Here's the question. At what biaxial strain in the (0001) plane does the minimum direct gap of HgGeS (P3m1) reach 1.499 eV, within 0.030 eV? We answer it with HSE06 calculations in the unnamed code. One thing to know: the crystal structures came from an earlier relaxation with r2SCAN+rVV10. The choices are -2.4, -1.2, 0, +1.2 and +2.4 %. Those are the only settings we can run.

First run: 0 %. Result: 1.693 eV. We're above the target. Which way to move? One run can't say. So we try -1.2 %, and get 1.503 eV. This one is within the tolerance. So we are finished. It took two runs.